**Finding the biaxial strain in the (001) plane that gives MgS (rock salt) the lattice thermal conductivity at 300 K we want**

To find the biaxial strain in the (001) plane at which the lattice thermal conductivity at 300 K of MgS (rock salt) comes to 10 W/(m K) (within 1 W/(m K)), I did a series of PBEsol calculations with VASP. Only -3, -1.5, 0, +1.5 and +3 % are available as settings for these runs.

First I tried 0 % and got 18 W/(m K).

Since the value was too high and a single run gives no direction, I tried +3 % next and got 10 W/(m K). This lands close enough to the target of 10 W/(m K), and the search ended after two runs.